To find the strain along [0001] under uniaxial stress that gives ZnBeTeSe (R3m) a mean nearest-neighbour distance of 2.330 Å (within 0.001 Å), we ran a series of PBEsol calculations in Quantum ESPRESSO. For this question, the choice is limited to 0, +1, +2 and +3 %, since those are the only settings at which runs are possible.

At +3 %, the result is 2.344 Å. At this point the result is too high. It is known that stretching a crystal usually moves its atoms apart. Following that, the next run uses +2 %, and the value there is 2.337 Å. Fitting a straight line to the last two runs gives about +1.0 %. The nearest available setting, +1 %, yields 2.330 Å. That result is close enough to the target, and the search ends.